A minimum direct gap of 4.97 eV, with a tolerance of 0.20 eV, is to be found among 8 crystals of space group R-3m that contain chlorine. Each candidate is calculated separately with PBE in GPAW. Prior to these calculations, the geometries were relaxed using another method, PBEsol. Already known for each candidate is the mean atomic mass, as listed here:

| candidate | mean atomic mass (u) |
|---|---|
| LiAgCl2 | 46.43 |
| Ba2CuClO2 | 67.61 |
| CuAgCl2 | 60.58 |
| NaLiCl2 | 25.21 |
| InCuCl4 | 53.36 |
| Ag2BrCl | 82.77 |
| Cs2LiScCl6 | 53.04 |
| RbKCl2 | 48.87 |

For crystals of space group R-3m that contain chlorine, earlier results show that a higher mean atomic mass mostly goes with a smaller minimum direct gap. This was used to guide the choice.

1. The first candidate is Ba2CuClO2, for which a minimum direct gap of 2.35 eV is obtained.
2. To bring the result up, RbKCl2 was tried, having a lower mean atomic mass of 48.87 u. It gives 5.01 eV.

The result lies within tolerance, so this is the crystal being searched for.